We want to find the pressure at which Sc4Ga3BN8 (Pm) has a density of 4.331 g/cm³, with a tolerance of 0.009 g/cm³. To do this, we run PET-OMat-S calculations in UPET 0.3.1 at several settings. The available settings are 0, 1.5, 3 and 6 GPa. Any answer therefore has to be one of these values.

A first run at 0 GPa returns 4.282 g/cm³. The result so far is too low. Since pressure raises the density, the next setting should lie on the side that corrects this, so we ran 1.5 GPa, which gave 4.329 g/cm³. This meets the target within the tolerance, and the search stops here. All together, two runs were made.